### Search over biaxial strain in the (001) plane for a target mean nearest-neighbour distance in Si5C3 (P-43m)

For Si5C3 (P-43m), we look for the biaxial strain in the (001) plane that gives a mean nearest-neighbour distance of 1.974 Å within 0.003 Å, using PBE calculations in VASP 6.6.1. Runs are possible only at -3, -1.5, 0, +1.5 and +3 %, and the search therefore stays within this set.

Starting at -1.5 %, we find 1.983 Å.

So far the value is too high. We know that stretching a crystal usually moves its atoms apart. The next run therefore uses -3 % and returns 1.969 Å.

Between the adjacent settings -3 % and -1.5 % the result passes the target of 1.974 Å, but neither value is close enough. The best available is -3 %, which gives 1.969 Å. A linear estimate puts the target at about -2.5 %.